Work function of Al3Cu (R-3m) as a function of thickness of a film with (11-20) faces

At which thickness of a film with (11-20) faces does the work function of Al3Cu (R-3m) reach 4.143 eV, within 0.020 eV? PBE calculations in Quantum ESPRESSO 7.5 answer this. The answer is limited to the computed settings, which are 4.3, 5.7, 7.1 and 8.5 Å.

A first calculation at 8.5 Å yields 3.991 eV.
A value below the target at the end of the range leaves only one direction open. The run with 5.7 Å comes next and gives 4.209 eV.
With the target between the values at 5.7 Å and 8.5 Å, 7.1 Å is tried next and gives 4.142 eV.
The result meets the target of 4.143 eV within the tolerance. The search is complete.